This search looks for the pressure that gives ZrHf2TiO8 (Cm) an effective hole mass of 2.592 mₑ, within 0.020 mₑ. All runs use PBEsol in CP2K 2026.2. The choice is limited to 0, 2, 4 and 8 GPa. Runs at other settings are not possible.

Starting point: 0 GPa. Result: 2.820 mₑ.

Run one was at an extreme setting. The value was above the target. Only one direction is left to search. 4 GPa was tried next. Result: 2.601 mₑ. This is within the tolerance. The search ends here.